# Which of the point defects in crystals that contain silicon has the desired maximum gap near the Fermi level?

The question is which of 11 point defects in crystals that contain silicon has a maximum gap near the Fermi level of 5.558 eV, within 0.200 eV. The maximum gap near the Fermi level was calculated for one candidate at a time, with PBEsol in the unnamed code. For each candidate, the distance to the site's neighbours from earlier calculations is as follows.

```
candidate   crystal structure                      defect  mean distance to neighbours (Å)
SiSnSe2S2                  C2                      25% Cl                           2.6017
Ga4SiSnO10               Amm2                     3.33% N                           1.9264
MnSi2O5                  C2/c  Al-doped, cell of 32 atoms                           1.7450
LuScSi2O7                  C2  Ga-doped, cell of 44 atoms                           1.8221
Zn4SiSnO8                 I-4  In-doped, cell of 28 atoms                           2.1239
Si3N4                  P6_3/m  Ag-doped, cell of 42 atoms                           2.0244
SiO2                   P3_221  Al-doped, cell of 54 atoms                           1.7363
SiSn              zinc blende  Sb-doped, cell of 32 atoms                           2.6332
Si3Ge                    P2/m   P-doped, cell of 32 atoms                           2.3607
SnSiO4                   Cmmm                     3.12% N                           2.0538
BaSi2                    Pnma  Fe-doped, cell of 48 atoms                           2.3816
```

For point defects in crystals that contain silicon, previous results indicate that the distance to the site's neighbours and the maximum gap near the Fermi level tend to move in opposite directions: where the distance to the site's neighbours is larger, the maximum gap near the Fermi level is mostly smaller. This informs the order of candidates.

For the first candidate, Ga-doped LuScSi2O7, the maximum gap near the Fermi level comes out as 4.700 eV. Too low, so Al-doped SiO2 was next, as its distance to the site's neighbours of 1.7363 Å is smaller. The result was 5.505 eV. This is the crystal in question, and the search ends after two runs.